Which of 16 crystals of space group P6/mmm that contain silicon had a Young's modulus of 94.12 GPa, within 9.00 GPa? To find out, we calculated the Young's modulus of one candidate at a time, using MACE-MPA-0 in MACE. We began by looking up the volume per atom of each candidate, which earlier calculations had already provided. These values are collected here.

```
candidate      volume per atom (Å³)
CaZrNi6Si4                    13.62
ZrFe6Si6                      12.24
NbCo6Si6                      11.76
YAg3Si2                       19.14
GdRu3Si2                      16.46
YMn6Si2Ge2Sn2                 15.39
NdMn6Si6                      13.55
HfCo6Si6                      12.00
ZrCo6Si6                      12.05
YMn6Si4Ge2                    13.77
SrSi2                         22.96
LaAg3Si2                      20.07
VCo6Si6                       11.60
MgCo6Si6                      11.94
GdAg3Si2                      19.36
ZrNi6Si6                      12.23
```

We used a trend seen in earlier results for crystals of space group P6/mmm that contain silicon: those with a larger volume per atom mostly had a lower Young's modulus. This guided which candidate we picked.

We began with LaAg3Si2 and obtained a Young's modulus of 49.90 GPa. This was too low, so next we chose a crystal with a smaller volume per atom: GdAg3Si2, whose volume per atom is 19.36 Å³. It gave 83.12 GPa. From a linear estimate through the last two points, the target lay near a volume per atom of 19.12 Å³. The nearest candidate left was YAg3Si2, with 19.14 Å³. Its result was 89.26 GPa. Its result fell within the tolerance of the target, and we ended the search after three runs.